### YZr2Ti (P3m1): solving for the biaxial strain in the (0001) plane at a given density

Target: a density of 5.89 g/cm³ for YZr2Ti (P3m1), give or take 0.01 g/cm³. The setting to find is the biaxial strain in the (0001) plane. Calculations are done with PET-OMAD-S in UPET 0.3.1. The available settings are -1.5, -1, -0.5 and 0 %. There are no runs at any other setting.

At 0 %, the result is 5.85 g/cm³. The value so far is too low. Since stretching a crystal usually lowers its density, the next setting to try is -1 %, on the side that this points to. It gives 5.93 g/cm³. A linear estimate from the last two runs gives about -0.50 %. The closest available setting is -0.5 %, and it gives 5.89 g/cm³. This lies within the tolerance of the target, and the search is done.